A value of the share of Se replaced by Te is sought for which Rb2Se (antifluorite) has a heat capacity at 300 K of 25.4 J/(K·mol of atoms), within 0.1 J/(K·mol of atoms). The heat capacity at 300 K is calculated with PET-OMAD-S using UPET. The available settings are restricted to 0, 33.3, 66.7 and 100 %.

The search is begun at 0 %, where 25.1 J/(K·mol of atoms) is found.

The first run was made at an extreme of the available settings, and the value obtained was too low. Only the settings on one side therefore remain, and 33.3 % is taken next. It gives 25.4 J/(K·mol of atoms).

Agreement with the target within the tolerance is reached, and the search is closed, two runs having been made.